# Selecting from crystals of three elements by density

Among 12 crystals of three elements, we look for one with a density of 8.67 g/cm³, within 0.40 g/cm³. The density is calculated with PBEsol using VASP 6.6.1, for one candidate after another.

For each candidate we already know the mean atomic mass, as the following table shows.

```
candidate         mean atomic mass (u)
GaAs3N4 (P3m1)                      44
TaMoN (R3m)                         97
Ga3InAs4 (Pmm2)                     78
ZnPt6Sn (Fm-3m)                    169
MgSnO3 (R3c)                        38
LiFeS2 (P-3m1)                      32
Zn3Cd2O5 (Imm2)                     50
Ir4SiGe3 (Cm)                      127
Co4GeSn (P-6m2)                     71
CdPbP2 (P-4m2)                      95
TaWC2 (Pmm2)                        97
Ga4Sb3As (I-42m)                    90
```

Earlier results for crystals of three elements show that those with a higher mean atomic mass mostly have a higher density, and this guides the choice of candidates.

We begin with TaWC2. Its density comes out as 14.94 g/cm³.

This is too high, so a crystal with a lower mean atomic mass comes next: GaAs3N4, with 44 u. It gives 4.51 g/cm³.

A linear estimate from the two most recent results suggests a mean atomic mass of roughly 65 u. The closest candidate left is Co4GeSn, at 71 u, which yields 9.67 g/cm³.

Too high. Zn3Cd2O5, with a lower mean atomic mass of 50 u, comes next. It yields 6.21 g/cm³.

After four runs, it is worth taking stock. The rule behind the search, together with the values computed so far, places the wanted mean atomic mass between 50 u and 71 u. None of the candidates left to try has a value in that interval, so the search stops at this point. Of the crystals computed, Co4GeSn came closest, at 9.67 g/cm³.